### BiFeO3 (R3c): setting the transverse strain by strain along [11-20] under uniaxial stress

The question is which strain along [11-20] under uniaxial stress brings the transverse strain of BiFeO3 (R3c) to -0.17 %, within 0.03 %. Calculations with PBE in VASP 6.6.1 answer it. The available settings are -1, -0.5, +0.5 and +1 %. No others can be run.

The first run, at -0.5 %, gives 0.18 %. The value so far is too high. It is known that a crystal that is stretched in one direction usually shrinks across it. This points to +1 %. The run there gave -0.34 %. A straight line through the last two runs reaches the target near +0.51 %. The nearest available setting is +0.5 %. It gives -0.18 %. This meets the target of -0.17 % within the tolerance. The search stops after three runs.